We have been working through 12 point defects in crystals that contain carbon to find one with a substitution energy of 0.957 eV, within 0.200 eV, by calculating the substitution energy of each candidate in turn with PBEsol in GPAW.

As a starting point, the change in volume per atom of each candidate, obtained in earlier calculations, is given in the table below.

| candidate | crystal structure | defect | change in volume (%) |
|---|---|---|---|
| NbWC | P4/nmm | Zr-doped, cell of 24 atoms | 1.057 |
| SiSnC2 | P3m1 | Bi-doped, cell of 36 atoms | 1.031 |
| LiC | Immm | Mg-doped, cell of 32 atoms | -0.344 |
| Si4GeC5 | I-4 | In-doped, cell of 40 atoms | 1.522 |
| SiGe2C | P-4m2 | In-doped, cell of 32 atoms | 1.400 |
| Si4SnC5 | P3m1 | Bi-doped, cell of 40 atoms | 1.063 |
| HfNbAlC | P-3m1 | Ti-doped, cell of 32 atoms | -1.047 |
| TiTa3Al2C2 | P3m1 | Ge-doped, cell of 32 atoms | 3.616 |
| SiPbC2 | P-4m2 | Sb-doped, cell of 32 atoms | -0.561 |
| Al2CS | R3m | N-doped, cell of 28 atoms | -1.641 |
| Si5Ge2C3 | Cm | Bi-doped, cell of 30 atoms | 3.194 |
| SiC | I4/mmm | B-doped, +2% biaxial strain in the (001) plane, cell of 32 atoms | 0.880 |

Among point defects in crystals that contain carbon, a larger change in volume per atom has generally gone together with a higher substitution energy in earlier results, so the search was steered accordingly.

A first calculation, for Bi-doped Si4SnC5, yielded a substitution energy of 2.977 eV.

With the value above the target, we moved to Mg-doped LiC, whose change in volume per atom of -0.344 % is smaller, and found 0.959 eV.

The search therefore stopped with this crystal as the one being looked for.